### Finding the biaxial strain in the (001) plane that gives ZnO (rock salt) a chosen minimum direct gap

This part searches for a value of the biaxial strain in the (001) plane that brings the minimum direct gap of ZnO (rock salt) to 3.012 eV. Results within 0.006 eV count as a match. The method is r2SCAN+D3(BJ)-ATM, and the program is the unnamed code. Results can be computed for -1, -0.5, 0, +0.5 and +1 %, but not for any other setting.

The search begins at 0 %. Here the result is 3.068 eV.

So far the value is too high. A single run cannot show the direction. The next run is at +0.5 %. It gives 3.014 eV.

The result matches 3.012 eV within the tolerance. So the search stops after two runs.